### Ba2HfO4 (I4/mmm): search over pressure for a target lattice parameter a

The question was at which pressure the lattice parameter a of Ba2HfO4 (I4/mmm) came to 4.116 Å, within 0.006 Å. This was answered by MACE-MPA-0 calculations in MACE. Only the settings 0, 4, 8 and 12 GPa were available for runs.

The first run, at 0 GPa, gave 4.203 Å.

Since the value was too high and pressure usually shortens the lattice parameters, the setting was moved to 8 GPa. That run gave 4.117 Å. The search ended here, since the result was inside the tolerance. Total: two runs.